The search concerns 12 crystals that contain niobium. The aim is to find one with a formation energy of −0.4471 eV/atom ± 0.1000 eV/atom, calculating the candidates one at a time with r2SCAN+rVV10 in the unnamed code. The mean nearest-neighbour distance of each candidate is known from earlier calculations and is listed below.

```
candidate            mean nearest-neighbour distance (Å)
SrLaNb2O6 (I-42m)                                 2.1503
Nb4WCN4 (R3m)                                     2.1697
Ba2LaNbO6 (C2/m)                                  2.1744
NbN (WC type)                                     2.2267
Nb2O5 (Cmmm)                                      1.9298
TaNbC2 (P4/mmm)                                   2.2298
NbW3Te4Se4 (P3m1)                                 2.6172
TiNbW2Se4S4 (P-6m2)                               2.4926
Nb6PbO16 (Amm2)                                   1.9653
TaNbAg2O6 (R-3)                                   2.0708
NbWSe3S (Pmm2)                                    2.5006
Li2Nb2ZnO7 (I4/mmm)                               2.0091
```

Among crystals that contain niobium, a larger mean nearest-neighbour distance has mostly gone with a higher formation energy in earlier results. The choice of candidates follows this.

Ba2LaNbO6 is calculated first and gives a formation energy of −3.3591 eV/atom. Since the value is too low, the search moves to a larger mean nearest-neighbour distance. NbW3Te4Se4, with 2.6172 Å, gives −0.4139 eV/atom. The search is complete. This crystal is the one that was looked for.